The question is at which biaxial strain in the (001) plane the mean nearest-neighbour distance of Si3Sn9O16 (C222) reaches 1.9051 Å, within 0.0009 Å. We answer it with PBEsol calculations in the unnamed plane-wave code. Only the settings -3, -1.5, 0, +1.5 and +3 % can be used here, so any value in between has to be judged from these runs.

At 0 %, the result is 1.9168 Å.
The current value is too high, and stretching a crystal usually moves its atoms apart. This points to -3 % as the next setting. The run gives 1.9053 Å.
This is acceptably close to the target of 1.9051 Å, so the search is complete.